# Finding a crystal with a chosen density among crystals of space group F-43m

This section searches 10 crystals of space group F-43m for one with a density of 8.285 g/cm³. A deviation of 0.200 g/cm³ is allowed. Each candidate is calculated separately with PBE in GPAW.

The mean atomic mass is already known for every candidate. It is listed in the table below.

| candidate | mean atomic mass (u) |
|---|---|
| SrTiSnPbSe6 | 94 |
| MgZnIn4O8 | 48 |
| BaSrFeH6 | 32 |
| SrCaZrTiO6 | 36 |
| CsNaMnH6 | 24 |
| Nb4AlTe8 | 109 |
| BaCaYBiO6 | 57 |
| NiAu2Sn | 143 |
| AlNiCuAu | 87 |
| Si4GePbN8 | 36 |

Earlier results for crystals of space group F-43m show a trend. Those with a higher mean atomic mass mostly have a higher density. We use this to guide the choice.

The search begins with CsNaMnH6. Its density is 2.396 g/cm³. This result is too low. So the next candidate should have a higher mean atomic mass. I chose SrTiSnPbSe6, with a mean atomic mass of 94 u. It gives 5.593 g/cm³. The last result is below the target. So I looked for a higher mean atomic mass. NiAu2Sn has a mean atomic mass of 143 u and gives 13.561 g/cm³. The last two results define a straight line. On this line, the target lies at a mean atomic mass of about 111 u. The next candidate is Nb4AlTe8, with 109 u. It gives 6.638 g/cm³. After four runs, no matching crystal was found. The search rule and the earlier results set the expected mean atomic mass between 109 u and 143 u. However, no untried candidate has a mean atomic mass in this interval. The nearest result belongs to Nb4AlTe8, with a value of 6.638 g/cm³.